### The biaxial strain in the (100) plane needed for a chosen mean nearest-neighbour distance in TaNbW2C4 (P2/m)

Target: a mean nearest-neighbour distance of 2.200 Å for TaNbW2C4 (P2/m), with a tolerance of 0.001 Å. We vary the biaxial strain in the (100) plane and calculate each case with PBE in VASP. The settings we can actually compute are -1, -0.5, 0, +0.5 and +1 %, and no others.

The first run, at 0 %, gives 2.204 Å. So far the result is too high. The physics helps here: stretching a crystal usually moves its atoms apart. Following that, we run −1 % and obtain 2.196 Å. The linear estimate from the last two runs is about −0.50 %. The nearest setting we can use is −0.5 %: 2.200 Å. That is within the tolerance, so the search stops here.